## A wanted band gap for SrCl2 (fluorite) by adjusting the biaxial strain in the (001) plane

Sought: the biaxial strain in the (001) plane that brings the band gap of SrCl2 (fluorite) to 4.913 eV, within 0.020 eV. Each run uses LDA in ABINIT. Runs are restricted to -4.5, -3, -1.5 and 0 %, and the search is confined to these settings.

First, 0 %: the run gives 5.103 eV.

The opening run, at the extreme setting, gave a value above the target. That leaves settings on a single side, and -3 % came next, with a result of 4.907 eV.

This is within the tolerance. The search is complete after two runs.

Between the runs, interpolation puts exactly 4.913 eV at about -2.91 %.